The task: find, among 14 crystals that contain fluorine, one with a band gap of 5.9 eV, to within 0.3 eV. Each candidate is calculated separately with PBE0 in VASP. Geometry: relaxed with PBE before the calculations shown here.

The mean atomic mass is already known for each candidate. The table lists it.

```
candidate	structure	mean atomic mass (u)
Cs2CdHgF6	Fm-3m	69
LaYF6	P2/m	43
MgF2	rutile	21
KNiF3	cubic perovskite	31
CdF2	fluorite	50
NaBiCl2F2	P4mm	57
SbHF2	P4/mmm	40
CdSnF6	R-3	43
CsHgF3	cubic perovskite	78
PbBrF	P4/nmm	102
K2MgCrF6	I4/mmm	27
RbBF4	P4/mbm	29
La2SbClF2	P4mm	79
AlF3	R-3c	21
```

Earlier results for crystals that contain fluorine show that a higher mean atomic mass mostly goes with a smaller band gap. This guides the choice.

For CsHgF3, the first candidate, the band gap is 3.1 eV.

This is too low. So the next crystal should have a lower mean atomic mass. We take NaBiCl2F2, with mean atomic mass 57 u. It gives 4.6 eV.

A straight line through the last two results reaches the target at a mean atomic mass near 39 u. The closest candidate still left is SbHF2 (40 u), which gives 0.0 eV.

SbHF2 breaks the rule of thumb. Its result moved away from the target. Clearly mean atomic mass is not the only factor. We go on. Since the result is too low, we choose a crystal with a lower mean atomic mass. This is MgF2, at 21 u. Its result is 9.9 eV.

A straight line through the last two results puts the target at a mean atomic mass of about 29 u. Of the remaining candidates, RbBF4 comes nearest (29 u). It gives 9.0 eV.

Above the target. Next candidate: KNiF3, with a higher mean atomic mass of 31 u. Result: 6.0 eV.

The result is within the tolerance of the target. We have found the crystal.